Among 13 crystals that contain aluminium, a minimum direct gap of 1.41 eV, within 0.20 eV, is sought. Each candidate is calculated in turn with r2SCAN+D4 in VASP.

The candidates and their known mean atomic mass are as follows.

| candidate | mean atomic mass (u) |
|---|---|
| Zn2Al3GaO8 (R-3m) | 29.24 |
| Al2GaInSb4 (P-4m2) | 90.69 |
| AlInP2 (P3m1) | 50.94 |
| AlN (wurtzite) | 20.49 |
| AlAs (wurtzite) | 50.95 |
| AlNO4 (I-4) | 17.50 |
| AlInP2 (Pmn2_1) | 50.94 |
| AlGa2P3 (P3m1) | 43.23 |
| Al2Ga3N5 (R3m) | 33.32 |
| Al2Ga3As5 (R3m) | 63.77 |
| GaAlAs2 (P-4m2) | 61.64 |
| Al2Ga3P5 (R3m) | 41.80 |
| GaAlSb2 (P-4m2) | 85.06 |

Earlier results for crystals that contain aluminium show that a higher mean atomic mass mostly goes with a smaller minimum direct gap. This guides the choice of candidates. The first candidate is AlAs, with a minimum direct gap of 2.33 eV. This is too high, so the next candidate has a higher mean atomic mass: Al2Ga3As5, with 63.77 u. It gives 1.40 eV. This meets the target within the tolerance, so the search ends here with this crystal.